This brief looks for the biaxial strain in the (001) plane at which WP2 (Cmc2_1) has a maximum zone-centre phonon frequency without LO shift of 527 cm⁻¹, to within 1 cm⁻¹. The calculations use PET-OMAD-S and are run with UPET. For reference, the available settings are -2, -1, 0, +1 and +2 %, and no others.

A first run is made at 0 %. The result is 520 cm⁻¹. Since the result is too low and the direction is not yet known, the next run is at +1 %. It yields 514 cm⁻¹.

The last two points define a straight line that meets the target at about −1.2 %. At −1 %, the closest available setting, the value is 527 cm⁻¹. This lies within the tolerance, so the search ends after three runs.